The question is which of these 8 crystals that contain zinc has an elastic constant C12 of 45.59 GPa, within 4.00 GPa. The elastic constant C12 is calculated with LDA in SIESTA, one candidate at a time.

For each candidate, the volume per atom from earlier calculations is as follows.

| candidate | volume per atom (Å³) |
|---|---|
| ZnSnO2 (I4mm) | 15.68 |
| Zn2AsBr (P3m1) | 24.14 |
| ZnCdHgTe3 (P3m1) | 30.72 |
| Zn2PBr (R3m) | 22.17 |
| ZnO (rock salt) | 9.38 |
| ZnRh (CsCl type) | 12.77 |
| MgZnSe2 (P-6m2) | 22.81 |
| NbZn3 (Cu3Au type) | 13.90 |

Among crystals that contain zinc, a larger volume per atom has mostly gone with a lower elastic constant C12 in earlier results, so the next candidate is chosen accordingly. First up is MgZnSe2. Its elastic constant C12 comes out at 70.50 GPa. To bring the value down, the next candidate has a larger volume per atom: Zn2AsBr (24.14 Å³). The result is 59.80 GPa. That is too high, so the next pick has a larger volume per atom: ZnCdHgTe3, with 30.72 Å³. It gives 43.04 GPa. The value is acceptably close to 45.59 GPa, which makes this crystal the answer.